### Finding the right strain along [010] under uniaxial stress for a chosen volume per atom in CoNiSiGe (P2_1)

The goal is a volume per atom of 11.589 Å³ for CoNiSiGe (P2_1), give or take 0.007 Å³. The question is what strain along [010] under uniaxial stress gets there. We use PET-OMAD-S calculations in UPET to find out. Runs were possible at a fixed set of settings only. These were 0, +1.2, +2.4 and +3.6 %.

The first run is at 0 %. It gives 11.502 Å³.

It is known that stretching a crystal usually gives it more volume. With the value too low, the search turns to +2.4 %. The result there is 11.591 Å³.

The target is reached, and the search ends after two runs.

The runs suggest, by interpolation, that 11.589 Å³ itself is reached at about +2.35 %.